### Choosing the biaxial strain in the (100) plane that gives AgInTe2 (I-42d) a wanted mean nearest-neighbour distance

The task is to find the biaxial strain in the (100) plane that gives AgInTe2 (I-42d) a mean nearest-neighbour distance of 2.796 Å. The result may differ from the target by 0.001 Å. Each run uses HSE06 in the unnamed plane-wave code. Runs can be carried out at -2.4, -1.6, -0.8 and 0 % and at no other settings.

We begin with a run at -1.6 %. This gives 2.801 Å. The last value was too high. It is known that stretching a crystal usually moves its atoms apart. We therefore try -2.4 %. With this setting the result is 2.796 Å. This is within the tolerance of the target. The search stops here.